Among 11 crystals of space group R-3m, we seek a crystal whose longitudinal speed of sound equals 10.34 km/s to within 0.20 km/s. Candidates are calculated one after the other with AM05, using SIESTA.

The following table lists the candidates together with the mean atomic mass of each, already known.

\begin{tabular}{lr}
\hline
candidate & mean atomic mass (u) \\
\hline
Cd2NF & 64.5 \\
ScGaN2 & 35.7 \\
MgSn2As2 & 82.3 \\
Cu3AgO2 & 55.1 \\
YAlN2 & 36.0 \\
Zr2BC & 51.3 \\
ScAlN2 & 25.0 \\
GaCuO2 & 41.3 \\
SrCaO2 & 39.9 \\
NiO & 37.3 \\
MgSn2Bi2 & 135.9 \\
\hline
\end{tabular}

Among crystals of space group R-3m, a higher mean atomic mass has mostly gone with a lower longitudinal speed of sound in earlier results, and the choice is made accordingly.

Starting with Zr2BC, one obtains 7.52 km/s. Too low a result calls for a lower mean atomic mass. The candidate ScGaN2, at 35.7 u, gives 7.97 km/s. The result falls short of the target. The next candidate is therefore ScAlN2, whose mean atomic mass is lower at 25.0 u. Its result is 10.29 km/s. Since this crystal matches the target of 10.34 km/s, the search concludes with it.